The task is to find the share of N replaced by C at which YSc2Al2InN6 (P1) has a gap between filled and empty levels of 1.29 eV, allowing a deviation of 0.02 eV. To do so, we perform calculations with HSE03 in the unnamed plane-wave code. The geometry of each crystal was fixed in advance by a relaxation with PBE. The available settings are limited to 0, 5.56, 8.33 and 16.67 %, and the answer must be sought among these.

To begin with, we try 8.33 %, and the result is 1.26 eV.
The value is below the target, but one run alone does not show which way to move. A second run at 5.56 % yields 1.34 eV.
The results for 5.56 % and 8.33 % bracket the target of 1.29 eV, and there is no setting between them. Neither result lies within the tolerance. The best we can report is 8.33 %, which gives 1.26 eV, together with a linear estimate of about 7.3 % for the setting that would meet the target.